## Share of Ge replaced by Sn required for a target volume per atom in Si5Ge3 (Amm2)

The task is to find the share of Ge replaced by Sn at which the volume per atom of Si5Ge3 (Amm2) reaches 23.8 Å³, within 0.2 Å³. This is determined by calculations with r2SCAN in VASP 6.6.1. Only the settings 0, 33.3, 66.7 and 100 % can be run.

The first run, at 33.3 %, gives 22.4 Å³. Too low. With a single point the direction is undetermined, so 100 % is tried next and gives 25.1 Å³.

The linear estimate is 68 %. The next run is therefore at 66.7 %, and it gives 23.7 Å³. The result is within the tolerance, so no further runs are needed. Total: three runs.